Target: a refractive index of 1.85, within 0.05. Candidates: 11 crystals that contain gallium. Each is calculated in turn with PBEsol in VASP. The following table gives the minimum direct gap of the candidates. These values come from earlier calculations.

| candidate | minimum direct gap (eV) |
|---|---|
| GaN (wurtzite) | 1.901 |
| YGaN2 (R-3m) | 1.919 |
| ZnAlGaSe4 (I-4) | 1.884 |
| Al4GaInP6 (C222) | 1.484 |
| NbGaF8 (Cmmm) | 3.501 |
| GaSe (Pnnm) | 1.595 |
| AlGa2N3 (P6_3mc) | 2.482 |
| Y2ScGaN4 (C2/m) | 1.271 |
| Ga2O3 (C2/m) | 2.232 |
| AlGaO3 (R-3c) | 2.991 |
| GaBN2 (P-4m2) | 3.485 |

Guide for the search: earlier results for crystals that contain gallium. In these, the refractive index is mostly lower where the minimum direct gap is larger.

The first calculation is for ZnAlGaSe4. The result is 2.69. The last result is too high. A crystal with a larger minimum direct gap is next. This is GaBN2, with a minimum direct gap of 3.485 eV. It gives 2.34. Too high. The next pick is NbGaF8, whose minimum direct gap is larger, at 3.501 eV. It gives 1.59. Outcome: no crystal found. Range expected for the minimum direct gap: 3.485 eV to 3.501 eV. This range follows from the results so far and the search rule. No untried candidate lies within it. Closest result: 1.59, obtained for NbGaF8. Runs made in total: three runs.